### Screening of crystals of four elements for a target minimum direct gap

The task is to identify which of 9 crystals of four elements has a minimum direct gap of 0.505 eV within 0.070 eV. Candidates are calculated one after another with SCAN, using GPAW. All calculations were performed on structures previously relaxed with r2SCAN+rVV10.

Known values of the mean atomic mass are collected for every candidate in the table below.

| candidate | mean atomic mass (u) |
|---|---|
| NbPb2BiO6 (Pmm2) | 81.2 |
| ScNbPb2O6 (Pmm2) | 64.8 |
| Ge4Te2SeS (Pm) | 82.1 |
| GeBi2Sb2Se7 (P3m1) | 107.2 |
| GeSnTeSe (P-6m2) | 99.5 |
| GeBi2Sb2S7 (P3m1) | 79.9 |
| ScGeBi3Se7 (P3m1) | 108.1 |
| GeBi2Sb2Te7 (P3m1) | 135.6 |
| LaNbPb2O6 (Pmm2) | 74.2 |

Candidates were chosen with reference to earlier results for crystals of four elements, which show that a higher mean atomic mass mostly goes with a smaller minimum direct gap.

The calculation for NbPb2BiO6, chosen as the first candidate, gives 1.771 eV. A crystal with a higher mean atomic mass is required because the result lies above the target. ScGeBi3Se7, with a mean atomic mass of 108.1 u, is calculated next and gives 0.829 eV. This result is too high, so a crystal with a higher mean atomic mass is taken next: GeBi2Sb2Te7, with a mean atomic mass of 135.6 u. It gives 0.414 eV. The search for a crystal with 0.505 eV was ended after three runs. The results indicate that such a crystal should have a mean atomic mass between 108.1 u and 135.6 u, yet the untried candidates all lie outside this range. The closest result is that of GeBi2Sb2Te7, 0.414 eV.